For Sc3GaN4 (Pmm2), the pressure is sought at which the minimum direct gap comes to 1.472 eV, with a tolerance of 0.010 eV. Each run uses PBEsol as implemented in FLEUR. Structural relaxation preceded the calculations and was carried out with PBE. The available runs are restricted to the settings 0, 2, 4 and 8 GPa.

A first calculation at 0 GPa gives 1.252 eV.

Because the initial run was made at the extreme setting and its value was too low, the search could continue in one direction only. At 4 GPa the value is 1.363 eV.

A straight line through the last two runs reaches the target at about 7.9 GPa. The nearest available setting is 8 GPa, which gives 1.466 eV.

This lies within the tolerance, and the search is complete after three runs.